### Finding a crystal with a target substitution energy among lead-doped crystals

We screen 10 lead-doped crystals for a substitution energy of 0.7 eV, allowing 0.1 eV, with sequential r2SCAN calculations in the unnamed plane-wave code. Earlier calculations give the following values of distance to the site's neighbours for the candidates.

```
candidate,crystal structure,defect,mean distance to neighbours (Å)
Al2CoAg,P4/mmm,"Pb-doped, cell of 32 atoms",2.6564
NbAu3Te4,P-43m,"Pb-doped, cell of 32 atoms",3.0542
Ti3Ga,P6_3/mmc,"Pb-doped, cell of 24 atoms",2.9125
Ga2TeS2,I4_1md,"Pb-doped, cell of 30 atoms",2.7990
Ti5Sn3,P6_3/mcm,"Pb-doped, cell of 32 atoms",2.9541
Zr7HfN8,C2/m,"Pb-doped, cell of 32 atoms",2.4810
Cu2ZnSnS4,I-4,"Pb-doped, cell of 32 atoms",2.7529
Al2GaInP4,R3m,"Pb-doped, cell of 32 atoms",2.6538
NaMgBO3,C2/c,"Pb-doped, cell of 36 atoms",2.6359
CaAl2,cubic Laves,"Pb-doped, cell of 48 atoms",2.9586
```

The choice of candidates follows a trend seen in earlier results for lead-doped crystals. In these, a larger distance to the site's neighbours usually comes with a lower substitution energy.

The search begins with Pb-doped Al2GaInP4, which yields 2.7 eV. The value exceeds the target. We therefore choose Pb-doped Ga2TeS2, whose distance to the site's neighbours is larger at 2.7990 Å, and obtain 1.7 eV. A linear estimate from the last two results places the target near a distance to the site's neighbours of 2.9442 Å. The nearest remaining candidate, Pb-doped Ti5Sn3 with 2.9541 Å, yields 0.8 eV. This crystal is therefore the one we look for, and the search ends.